The question here is which of 8 films that contain magnesium has an electron affinity of 1.4 eV, within 0.1 eV. I calculated the electron affinity for one candidate at a time with HSE06+D3(BJ) in VASP. The structures used here had previously been relaxed with PBEsol.

Earlier calculations provide the following values of the band gap for the candidates.

```json
[
  {"candidate": "MgF2(001)", "crystal structure": "rutile", "film": "10.7 Å", "band gap (eV)": 8.05},
  {"candidate": "MgZn2O3(10-10)", "crystal structure": "–", "film": "10 Å, Zn at the surface", "band gap (eV)": 1.06},
  {"candidate": "Mg4TeSe3(010)", "crystal structure": "Cm", "film": "10.8 Å", "band gap (eV)": 3.49},
  {"candidate": "MgO(11-20)", "crystal structure": "wurtzite", "film": "5.0 Å", "band gap (eV)": 4.23},
  {"candidate": "MgZn3SeS3(010)", "crystal structure": "Cm", "film": "9.7 Å", "band gap (eV)": 3.73},
  {"candidate": "MgSnO2(010)", "crystal structure": "P2_1/m", "film": "7.0 Å", "band gap (eV)": 2.70},
  {"candidate": "Mg2Ge(111)", "crystal structure": "antifluorite", "film": "18.4 Å", "band gap (eV)": 0.77},
  {"candidate": "MgGeN2(11-20)", "crystal structure": "P3m1", "film": "9.6 Å", "band gap (eV)": 1.97}
]
```

Among films that contain magnesium, a larger band gap has mostly gone with a smaller electron affinity in earlier results. This guided the choice of candidates.

1. I began with Mg2Ge(111), which gave 2.7 eV.
2. As the result was above the target, the next candidate needed a larger band gap. Mg4TeSe3(010), with 3.49 eV, gave 3.1 eV.
3. The result for Mg4TeSe3(010) moved away from the target, against the rule of thumb, so the band gap is not all that counts. With the result too high, a larger band gap was called for, and MgF2(001) (8.05 eV) came next, giving 1.5 eV.

Its value matches the target of 1.4 eV within the tolerance, so this is the crystal I was looking for.